We searched among 12 crystals of four elements for one with a Debye temperature of 316.9 K, within 4.0 K, calculating the Debye temperature with EAM in LAMMPS for one candidate at a time. Earlier calculations provide the volume per atom for each candidate, and these values are collected in the following table.

<table>
<tr><th>candidate</th><th>volume per atom (Å³)</th></tr>
<tr><td>FeNiPdPt (R3m)</td><td>13.1</td></tr>
<tr><td>Zr3Al3NiCu2 (P-62m)</td><td>16.5</td></tr>
<tr><td>Al2Co3Ni2Cu3 (Pm)</td><td>12.2</td></tr>
<tr><td>Fe4Co2NiPd (Pmma)</td><td>12.0</td></tr>
<tr><td>Fe2Co3Ni6Pt (Pm)</td><td>11.2</td></tr>
<tr><td>Co3NiCu8Ag4 (P3m1)</td><td>13.3</td></tr>
<tr><td>Fe3NiPdPt (Pmm2)</td><td>12.5</td></tr>
<tr><td>NiCuAgPd (Cm)</td><td>14.0</td></tr>
<tr><td>FeCoNiPd (Pmmm)</td><td>12.3</td></tr>
<tr><td>TaCo3Ni3Mo (Pm)</td><td>12.1</td></tr>
<tr><td>Fe2Co2Ni3Pd (Pmm2)</td><td>11.7</td></tr>
<tr><td>Fe2Ni2AuPt3 (Pmm2)</td><td>13.0</td></tr>
</table>

Among crystals of four elements, earlier results indicate that a larger volume per atom is mostly accompanied by a lower Debye temperature. This relation was used to select the next candidate. The search started with Fe2Co2Ni3Pd, whose Debye temperature comes out as 360.7 K. As the value lies above the target, the search continued with Co3NiCu8Ag4, which has a larger volume per atom of 13.3 Å³ and gives 266.9 K. The value falls short of the target, and we therefore selected TaCo3Ni3Mo, whose volume per atom of 12.1 Å³ is smaller. Its calculation gives 297.8 K. This is below the target, so we turned to a crystal with a smaller volume per atom, namely Fe4Co2NiPd (12.0 Å³), which gives 324.5 K. With the aim of reaching 316.9 K, the search was guided by a rule that, together with the values computed so far, narrows the volume per atom of the wanted crystal to between 12.0 Å³ and 12.1 Å³. Since no candidate left untried has a volume per atom in this window, the search stops at this point. In four runs, the nearest value was 324.5 K, found for Fe4Co2NiPd.